With LDA in GPAW 26.7.0, the transverse speed of sound of 11 crystals of space group I4/mmm is calculated in turn to find one within 0.100 km/s of 2.771 km/s.

The table lists the volume per atom of each candidate from earlier calculations.

| candidate | volume per atom (Å³) |
|---|---|
| CuAgSn | 17.189 |
| Ge | 23.626 |
| SnPb2TeSe2 | 28.224 |
| NbW2 | 15.839 |
| BaPd2P2 | 18.035 |
| C | 5.820 |
| SrCu2Se2 | 18.786 |
| Sr2Hg | 35.259 |
| TaW2 | 15.864 |
| Si | 20.857 |
| W2Mo | 15.232 |

Earlier results for crystals of space group I4/mmm show that those with a larger volume per atom mostly have lower values of transverse speed of sound. This guides the choice.

For Sr2Hg, the first candidate, the transverse speed of sound is 1.613 km/s. That is too low, so a crystal with a smaller volume per atom comes next: SnPb2TeSe2, with 28.224 Å³. It gives 1.928 km/s. Too low. Moving to a smaller volume per atom, the next candidate is Ge (23.626 Å³), which yields 2.704 km/s. That meets the target of 2.771 km/s, and the search stops after three runs.